## Using biaxial strain in the (110) plane to steer ZrHf3O8 (P-4m2) toward a chosen density

We look for the biaxial strain in the (110) plane that brings the density of ZrHf3O8 (P-4m2) to 9.08 g/cm³, within 0.02 g/cm³, calculating each setting with PBE in VASP 6.6.1. Only the settings 0, +1, +2 and +3 % are available, so the search is limited to these values.

At +2 %, the first result is 8.95 g/cm³. Our value is too low, and stretching a crystal usually lowers its density. The search therefore moves to +1 %, where we get 9.09 g/cm³. This meets the target of 9.08 g/cm³ within the tolerance. The search is complete. For exactly 9.08 g/cm³, interpolation between the runs suggests a setting of about +1.07 %.